We seek the strain along [1-100] under uniaxial stress at which MoTeS (R3m) has a minimum direct gap of 1.539 eV, to within 0.007 eV. The minimum direct gap is calculated with r2SCAN using VASP. Before the calculations, each structure was relaxed using r2SCAN+D3(BJ). Consider only -1, 0, +1 and +2 %, since runs at any other setting are not possible here.

Start with 0 %. The result is 1.518 eV.

The value is below the target, and a single point gives no direction. We therefore try +1 %, which gives 1.467 eV.

The value moved away from the target, so we turn to -1 % on the other side. The result is 1.554 eV.

The settings -1 % and 0 % are neighbours, and the target 1.539 eV lies between their results, but neither result is within the tolerance. The closer of the two is -1 %, with 1.554 eV. Linear interpolation between the two results reaches the target at about -0.6 %.